# Searching over the biaxial strain in the (0001) plane for a wanted density of ZnS (P6_3mc)

We look for the biaxial strain in the (0001) plane at which ZnS (P6_3mc) has a density of 4.159 g/cm³. A result within 0.009 g/cm³ of this counts as a match. All runs use r2SCAN in VASP 6.6.1. It helps to know from the start that runs are possible only at -1.6, -0.8, 0, +0.8 and +1.6 % and at no setting in between.

The first run, at −0.8 %, gives 4.185 g/cm³. The value so far is too high. We know that stretching a crystal usually lowers its density, so the next setting should lie on the side this points to. We try 0 %, which gives 4.138 g/cm³. Between −0.8 % and 0 % there is no further setting to try, and the target of 4.159 g/cm³ falls between their results. Since neither lies within the tolerance, no setting matches. Of the two, 0 % comes closest, giving 4.138 g/cm³. Joining the two results by a straight line, we would reach the target at about −0.36 %.